The task: find one of 10 crystals of 5 elements whose band gap is 1.602 eV, within 0.100 eV. We calculate candidates one by one with r2SCAN in VASP 6.6.1.

We already know the mean nearest-neighbour distance of every candidate from earlier calculations. Here they are.

```
candidate	structure	mean nearest-neighbour distance (Å)
BaSrZnWO6	F-43m	2.1288
AlGa2In2AsP4	Cm	2.4141
CsK3Ti2Ag4Te8	Amm2	2.9260
Ba2SrZr2SnO9	Cmmm	2.2361
CaMgSnPBr3	Pmmm	2.8528
Zr2Hf4SiGeO16	P-4m2	1.8622
Al4Cu2AsPSe4	C222	2.3962
CsRbPdBrCl5	Imm2	2.6343
Ba2Ca2BiAsS	I4mm	2.9932
ZrHfSiGeO8	I-4	1.7832
```

Earlier results for crystals of 5 elements show that those with a larger mean nearest-neighbour distance mostly have a smaller band gap. We use this to guide the choice.

First we calculate Ba2SrZr2SnO9. We get 4.221 eV.

This is too high. So we pick a crystal with a larger mean nearest-neighbour distance: CaMgSnPBr3, with 2.8528 Å. It gives 0.000 eV.

A straight line through the two latest results points to a mean nearest-neighbour distance near 2.6187 Å. The remaining candidate closest to this is CsRbPdBrCl5 (2.6343 Å). The calculation yields 1.217 eV.

We need a higher value, so we move to a smaller mean nearest-neighbour distance. AlGa2In2AsP4 has 2.4141 Å and gives 1.545 eV.

So this crystal is the one we want. The search ends.